Candidates from 16 crystals of space group P3m1 are calculated one by one with PET-OMat-S in UPET until one has a maximum zone-centre phonon frequency without LO shift of 896 cm⁻¹ within 40 cm⁻¹.

From earlier calculations, the candidates have the following mean nearest-neighbour distances.

```
candidate   mean nearest-neighbour distance (Å)
Ga2B3SbN6                                  1.71
AgPd2Sn2                                   2.74
Ta2Mo4CN5                                  2.18
VSi4C5                                     1.90
Ge2SnTe2Se                                 2.85
In3Bi2P                                    2.77
SiC3                                       1.65
Zn5CuTe6                                   2.65
TaMo2CN2                                   2.19
GaCuAg                                     2.64
AlGa2In3P6                                 2.44
TaNb3Mo2C3                                 2.17
NbGe2B                                     2.30
B6Sb5N                                     2.12
MnCoRu2                                    2.48
Ga2InBi2P                                  2.64
```

For crystals of space group P3m1, earlier results indicate that the maximum zone-centre phonon frequency without LO shift is mostly lower where the mean nearest-neighbour distance is larger. This guides the choice.

We start with AlGa2In3P6, whose maximum zone-centre phonon frequency without LO shift comes out as 426 cm⁻¹. Since the result is too low, we turn to a smaller mean nearest-neighbour distance and take VSi4C5 (1.90 Å). It gives 859 cm⁻¹. This result is within tolerance of the target, so this is the crystal sought.